Dependence of the volume per atom of WMoTe4 (P2_1/m) on strain along [010] under uniaxial stress

The question addressed is at which strain along [010] under uniaxial stress the volume per atom of WMoTe4 (P2_1/m) comes to 25.872 Å³, within 0.010 Å³. It is answered with r2SCAN+D3(BJ) calculations in VASP 6.6.1. Calculations can be carried out at -3.6, -2.4, -1.2 and 0 % and at no other settings.

The first run, at 0 %, gives 25.904 Å³.

Because stretching a crystal usually gives it more volume, and the value so far is too high, the search was moved to -2.4 %. A value of 25.770 Å³ was found.

The results at -2.4 % and 0 % bracket the target. A run at -1.2 % is therefore made and yields 25.868 Å³.

With this, 25.872 Å³ is reached within the tolerance, and no further setting is tried.